Matching the in-plane stress of ZnCdTe2 (Cm) to a target through the biaxial strain in the (001) plane

Question: which biaxial strain in the (001) plane gives ZnCdTe2 (Cm) an in-plane stress of 2.12 GPa, to within 0.20 GPa? Runs with LAMMPS 22 Jul 2025 at the bond-order level settle it. No setting other than -3, -1.5, +1.5 and +3 % can be run.

The first run, at −1.5 %, gives −1.01 GPa. The value so far is too low. Since more stretching needs more tensile stress, the next setting is +1.5 %, which gives 0.98 GPa. From a straight line through the last two runs, the estimate is +3.2 %. The run at +3 %, nearest to it, gives 1.99 GPa. That matches 2.12 GPa within tolerance, so the search stops here, after three runs.